Wanted is the biaxial strain in the (001) plane at which the density of MgZn2CdO4 (Amm2) comes to 4.958 g/cm³, give or take 0.010 g/cm³. The answer comes from calculations with MACE-MPA-0+D3(BJ) in MACE. Runs are possible only at -2.4, -1.2, 0, +1.2 and +2.4 %.

The first run is at 0 % and gives 5.019 g/cm³.

So far the value is too high. It is known that stretching a crystal usually lowers its density. This points to +1.2 % as the next setting. The result is 4.962 g/cm³. This matches the target of 4.958 g/cm³ within the tolerance. The search stops here.